Which strain along [100] under uniaxial stress gives CdSn5O6 (Cm) a density of 6.46 g/cm³? A deviation of up to 0.01 g/cm³ is accepted. The density is calculated with PBE+D3(BJ) in Quantum ESPRESSO. Calculations can be done for -1.5, -0.75, 0, +0.75 and +1.5 % and for no other setting.

A first calculation at 0 % gives 6.39 g/cm³. The value so far is too low. Since stretching a crystal usually lowers its density, the next setting is -1.5 %. It gives 6.46 g/cm³. That is within the tolerance, so no further run is needed. Total: two runs.